Searching crystals of space group P2/m for a given volume per atom

Which of these 11 crystals of space group P2/m reaches a volume per atom of 25.8 Å³, to within 0.6 Å³? Candidates were calculated one by one, LDA in CP2K 2026.2. The table lists the candidates and their mean atomic mass, which is known in advance.

```
candidate     mean atomic mass (u)
Al4Se3S3                      44.1
AlInCu2O4                     41.6
ZrSnSe2S2                     72.0
Sn4Pb2Te3Se3                 125.7
AlCu                          45.3
Y2AlInN4                      47.0
SiSeS                         46.4
MoSnSe4                       88.4
NiSbTe4                      115.1
Si5Ge                         35.5
TiMoS4                        45.3
```

Among crystals of space group P2/m, a higher mean atomic mass has mostly gone with a larger volume per atom in earlier results, so the search uses that.

First candidate: TiMoS4, with a volume per atom of 17.3 Å³. Since the value is too low, a higher mean atomic mass is needed. MoSnSe4, with 88.4 u, gives 22.2 Å³. A straight line through the last two results puts the target at a mean atomic mass of about 120.1 u. The closest remaining candidate is NiSbTe4 (115.1 u), which gives 26.0 Å³. That is close enough to 25.8 Å³ to be within the tolerance, so this crystal is the one sought.